### Screening crystals that contain sodium for a target maximum zone-centre phonon frequency without LO shift

The task is to find, among 12 crystals that contain sodium, a crystal whose maximum zone-centre phonon frequency without LO shift is 199.59 cm⁻¹, with a tolerance of 20.00 cm⁻¹. Each candidate is calculated in turn using PBEsol in SIESTA 5.4.2.

Previous calculations provide the volume per atom of each candidate, and the table below gathers them together.

```
candidate      structure  volume per atom (Å³)
Na3AsSe4           I-43m                  24.6
NaAg2        cubic Laves                  20.2
Na2GePbS4           C2/m                  21.6
Na6Se2ClO8F        Fm-3m                  15.7
Na2MgSn         P6_3/mmc                  27.4
NaLi2Sb          Heusler                  19.6
NaSnBr2F          P4/mmm                  30.5
NaSb3O9           P6/mmm                  14.9
Na3BiSe4           I-43m                  26.1
NaLi2Pb          Heusler                  21.1
NaInS2              R-3m                  21.1
NaScTeS              R3m                  23.7
```

Since earlier results for crystals that contain sodium show the maximum zone-centre phonon frequency without LO shift mostly to be lower when the volume per atom is larger, the candidates are chosen with this in mind.

We start with NaLi2Pb. Its maximum zone-centre phonon frequency without LO shift is 294.86 cm⁻¹. As the result lies above the target, the next choice is NaScTeS, with a larger volume per atom of 23.7 Å³. It gives 295.07 cm⁻¹. This goes against the rule of thumb: NaScTeS lies further from the target than before. Volume per atom is therefore not all that matters, and we carry on. Since the value exceeds the target, the next candidate should have a larger volume per atom. This is Na3BiSe4, at 26.1 Å³, which yields 199.78 cm⁻¹. That matches the target, 199.59 cm⁻¹, and the search ends here.